# Finding a crystal with a chosen Fermi velocity among crystals of space group C2/m

We search 12 crystals of space group C2/m for a Fermi velocity of 11.2 ×10⁵ m/s, within 0.3 ×10⁵ m/s, calculating one candidate at a time with PBEsol in GPAW. Earlier calculations tell us the mean nearest-neighbour distance of all the candidates. Let us write them down.

```json
[
  {"candidate": "Mn2CoIr", "mean nearest-neighbour distance (Å)": 2.443},
  {"candidate": "InSn", "mean nearest-neighbour distance (Å)": 3.287},
  {"candidate": "TaNbRe2", "mean nearest-neighbour distance (Å)": 2.728},
  {"candidate": "In2CuSn", "mean nearest-neighbour distance (Å)": 2.799},
  {"candidate": "Zr2SiGe", "mean nearest-neighbour distance (Å)": 2.722},
  {"candidate": "In2Cu", "mean nearest-neighbour distance (Å)": 2.689},
  {"candidate": "In3Cu", "mean nearest-neighbour distance (Å)": 2.793},
  {"candidate": "CoCu", "mean nearest-neighbour distance (Å)": 2.417},
  {"candidate": "Al3Ir", "mean nearest-neighbour distance (Å)": 2.609},
  {"candidate": "NbAl", "mean nearest-neighbour distance (Å)": 2.778},
  {"candidate": "Hf2SiGe", "mean nearest-neighbour distance (Å)": 2.702},
  {"candidate": "AlPb", "mean nearest-neighbour distance (Å)": 2.978}
]
```

Here the mean nearest-neighbour distance helps us. For crystals of space group C2/m, earlier results show that a larger mean nearest-neighbour distance mostly means a higher Fermi velocity, so we pick candidates accordingly. We start with Mn2CoIr, and its Fermi velocity comes out at 2.8 ×10⁵ m/s. That is too low, so we pick a crystal with a larger mean nearest-neighbour distance: In2CuSn, at 2.799 Å, which gives 11.1 ×10⁵ m/s. This crystal meets 11.2 ×10⁵ m/s, and we need to look no further.